Our task is to find, among 10 crystals that contain tin, a crystal with a mean nearest-neighbour distance of 2.022 Å, within 0.030 Å. Each candidate gets its own r2SCAN+rVV10 calculation in VASP 6.6.1.

We already know the mean atomic mass of every candidate, so we list it here:

```
candidate   structure  mean atomic mass (u)
Si2Ge3Sn         P3m1                 65.46
CdSnSe2          P4mm                 97.27
ZnSn3O4          Amm2                 60.69
SnBiSbSe4         R3m                109.33
Zr2Sn2SeS7       P3m1                 60.27
ZrSnS4          P-3m1                 56.36
GeSnTeS           R3m                 87.75
SnPHO3             Cc                 33.11
TaSnSe4         P-3m1                102.59
HfSiSnC           R3m                 84.32
```

If we look at earlier results for crystals that contain tin, a higher mean atomic mass mostly comes with a larger mean nearest-neighbour distance. We choose the next candidate with that in mind.

First up is SnBiSbSe4. It comes out at 2.846 Å.

The result is above the target, so we go for a lower mean atomic mass. With ZrSnS4, at 56.36 u, we get 2.569 Å.

That is too high, so we pick a crystal with a lower mean atomic mass: SnPHO3, at 33.11 u, which gives 1.588 Å.

We stop the search at this point. Every result so far, read together with the search rule, points to a mean atomic mass from 33.11 u to 56.36 u. None of the remaining candidates sits in that interval. Of everything we computed, SnPHO3 comes closest with 1.588 Å.